The aim was to identify, among 12 crystals of three elements, a crystal whose effective hole mass equals 2.472 mₑ to within 0.080 mₑ. Calculations at the PBE level were run with CP2K 2026.2 for one candidate at a time. The crystal structures had been relaxed beforehand with PBEsol. The band gap of each candidate is known from earlier calculations and is listed below.

```
candidate  structure  band gap (eV)
Sr4SeS3        Pm-3m            2.3
Zr3GeO8         Cmmm            2.3
Al3InO6           R3            3.7
SiGe3O8         Immm            2.3
TaNO          P2_1/c            2.0
ScInN2            Pm            1.5
Al4InP5          R3m            1.2
Al6GaSb7       I-4m2            1.0
YHO2            Pnma            5.1
CaGeSe3          R3c            1.0
YNbO4          P-4m2            1.7
SiSn3O8         C2/m            1.2
```

The selection is guided by earlier results for crystals of three elements, in which a larger band gap mostly went with a larger effective hole mass.

1. The first candidate was YNbO4, for which an effective hole mass of 1.371 mₑ was obtained.
2. The value falls short of the target. Accordingly, Al3InO6, whose band gap is larger at 3.7 eV, was calculated next and yielded 2.125 mₑ.
3. A result below the target was obtained, so YHO2 was selected, having a larger band gap of 5.1 eV. The calculation gave 2.850 mₑ.

The search was ended without a match. From the results obtained so far and the rule by which the search was guided, the band gap of the wanted crystal is expected to lie between 3.7 eV and 5.1 eV, but none of the untried candidates falls in that interval. The closest result was obtained for Al3InO6, with 2.125 mₑ.